## An effective electron mass to order: picking from crystals of space group P-3m1

Among 10 crystals of space group P-3m1, we look for one whose effective electron mass is 0.374 mₑ, give or take 0.010 mₑ, using PBE in Quantum ESPRESSO to calculate one candidate after another.

From earlier calculations, the minimum direct gap of each candidate is already known:

```
candidate  minimum direct gap (eV)
MgZn5O6                        1.2
YScAl2O6                       4.1
Na2ZrWCl6                      0.5
Na3ICl2                        3.0
CaMg2As2                       1.5
Rb2ZrWCl6                      0.5
YScIn2O6                       2.2
Mg3SO2                         0.5
Sc2O3                          3.9
K2ZrWCl6                       0.5
```

A pattern from earlier results for crystals of space group P-3m1 helps here: those whose minimum direct gap is larger mostly have an effective electron mass that is larger. We begin with K2ZrWCl6. Its effective electron mass comes out as 0.089 mₑ. The result lies below the target. We move to a crystal with a larger minimum direct gap, YScIn2O6 (2.2 eV), and get 0.330 mₑ. The result is too low. Aiming higher, we pick a candidate with a larger minimum direct gap, namely Sc2O3 with 3.9 eV, and obtain 0.948 mₑ. The result is too high. Aiming lower, we pick a candidate with a smaller minimum direct gap, namely Na3ICl2 with 3.0 eV, and obtain 0.372 mₑ. This crystal meets the target, and the search stops here.